Which of these 12 crystals of space group R3m reaches an isotopically pure lattice thermal conductivity at 300 K of 28.1 W/(m K), to within 2.0 W/(m K)? To find out, we run PET-OMAD-S calculations in UPET 0.3.1, one crystal after another.

Earlier calculations give the transverse speed of sound of all candidates, collected in the following table.

| candidate | transverse speed of sound (km/s) |
|---|---|
| Zn2TeS | 2.22 |
| Ga3In2N5 | 3.31 |
| AlIn4Sb5 | 1.99 |
| Zn5Te2Se3 | 2.10 |
| AlIn4As5 | 2.22 |
| In5Sb4As | 1.91 |
| Cd5Se4S | 1.64 |
| AlGa3InSb5 | 2.15 |
| Ga2In5N7 | 2.91 |
| Mg2BeCd2Te5 | 1.68 |
| Ga2In5P7 | 2.68 |
| AlGa2In2P5 | 2.97 |

The search draws on a trend seen in earlier results for crystals of space group R3m: a higher transverse speed of sound mostly comes with a higher isotopically pure lattice thermal conductivity at 300 K.

For In5Sb4As, the first candidate, we get 8.5 W/(m K). We need to go up, so we try Ga2In5P7, whose transverse speed of sound of 2.68 km/s is higher. The calculation gives 27.0 W/(m K). This crystal meets the target within the tolerance. The search took two runs in total.